# Crystals that contain zinc selected by volume per atom

Among 10 crystals that contain zinc, one with a volume per atom of 15.11 Å³ within 0.70 Å³ is sought. Candidates are calculated one after another using LDA in VASP.

Already known for all candidates is the mean atomic mass, shown in the table below.

```
candidate	structure	mean atomic mass (u)
ZnIn2Te4	I-4	115
CaZn	rock salt	53
ZnGeAs2	P-4m2	72
ZnS	rock salt	49
Zn3Re	Cu3Au type	96
ZnO	NiAs type	41
CaZn3	Cu3Au type	59
Mg2ZnO3	P-3m1	27
ZnAl2	CdI2 type	40
ZnGa2O4	spinel	38
```

Among crystals that contain zinc, a higher mean atomic mass has in earlier results mostly gone together with a larger volume per atom, and the selection follows this relation.

The first candidate is ZnO, with a volume per atom of 9.52 Å³.

This is too low, so a crystal with a higher mean atomic mass is taken next: CaZn3, whose mean atomic mass is 59 u. It gives 18.14 Å³.

Joining the two latest results by a straight line gives a mean atomic mass of roughly 53 u for the target. Among those left, CaZn (53 u) is nearest, and its result is 26.18 Å³.

For CaZn, the value departs from the target rather than approaching it. The mean atomic mass thus accounts for only part of the variation, and further candidates are needed. A result above the target calls for a crystal with a lower mean atomic mass. The next candidate, ZnS (49 u), gives 15.38 Å³.

With its result inside the tolerance, this crystal is the one sought, and no further candidates are examined.